At what thickness of a film with (010) faces does WMo2C3 (Cm) reach a density of states near the Fermi level of 0.63 states/eV per atom, within 0.01 states/eV per atom? Calculations with r2SCAN in VASP can answer that, as follows. Runs can be set up at 4.3, 5.8, 7.2 and 8.7 Å, but not at any setting other than these.

The first run, at 7.2 Å, gives 0.41 states/eV per atom.
The result falls short of the target, but one point gives no direction. A run at 8.7 Å gives 0.39 states/eV per atom.
The last step went the wrong way, so the next run is at 4.3 Å, on the other side. It gives 0.63 states/eV per atom.
That counts as a match for the target, and the search is finished after three runs.

To keep track, this table collects each run mentioned above in chronological order.

```
thickness (Å)  DOS within 0.2 eV of the Fermi level (states/eV per atom)
7.2                                                                 0.41
8.7                                                                 0.39
4.3                                                                 0.63
```